So here's the problem: for MgCN2 (R-3m), what strain along [0001] under uniaxial stress gives a volume per atom of 10.886 Å³, to within 0.008 Å³? We'll work it out with HSE06 calculations in the unnamed code. We can only run the calculation at a fixed set of settings, namely -3, -2, -1 and 0 %.

The first run, at 0 %, gives 10.911 Å³. The value so far is too high. We know that stretching a crystal usually gives it more volume, so the next setting should lie on the side that corrects this. That points to -2 %, which gives 10.832 Å³. If we draw a straight line through the last two runs, it reaches the target at about -0.6 %. The nearest setting we can use is -1 %, and that gives 10.869 Å³. The search ends without a match. Settings -1 % and 0 % are neighbours, and the target of 10.886 Å³ lies between their results, but neither result is within the tolerance. The closer of the two is -1 %, at 10.869 Å³. Drawing a straight line between the two results, the target would be reached at about -0.6 %.

Here are all the runs described above, in the order they were made.

```
strain (%)	volume per atom (Å³)
0	10.911
-2	10.832
-1	10.869
```